Locating a desired electronic permittivity among crystals that contain tantalum

I searched 17 crystals that contain tantalum for an electronic permittivity of 6.553 within 0.100. The electronic permittivity of each candidate was computed individually with r2SCAN in the unnamed plane-wave code.

Earlier calculations provide the following values of the minimum direct gap for the candidates.

| candidate | minimum direct gap (eV) |
|---|---|
| Sr2TaAlO6 (Fm-3m) | 4.2 |
| TaNbIn2O8 (P2) | 4.1 |
| Mg2TaAlO6 (Fm-3m) | 2.5 |
| KTaO3 (R-3) | 5.2 |
| K3TaO8 (I-42m) | 4.1 |
| LiTaCu2S4 (P-42m) | 2.4 |
| CsTaO3 (cubic perovskite) | 2.3 |
| YTaO4 (C2/c) | 4.8 |
| LiTaO3 (cubic perovskite) | 3.7 |
| TaIrGe (half-Heusler) | 2.0 |
| ScTaO4 (Cmc2_1) | 4.2 |
| TaCu3Se4 (P-43m) | 2.2 |
| LiTa2AgO6 (R3) | 2.8 |
| K2TaNbO6 (Fm-3m) | 2.2 |
| Ba4Ta2O9 (P6_3/m) | 4.6 |
| Ba2TaAsO6 (Fm-3m) | 2.6 |
| Sc2TaNbO8 (P2) | 4.2 |

In earlier results for crystals that contain tantalum, those with a larger minimum direct gap mostly had a lower electronic permittivity. I relied on this when choosing the next candidate.

1. A first calculation for LiTaCu2S4 gave 4.582.
2. To bring the value up, I chose TaCu3Se4, whose minimum direct gap is smaller at 2.2 eV. Its result was 6.580.

That places the crystal within the tolerance, and the search among the candidates ended there.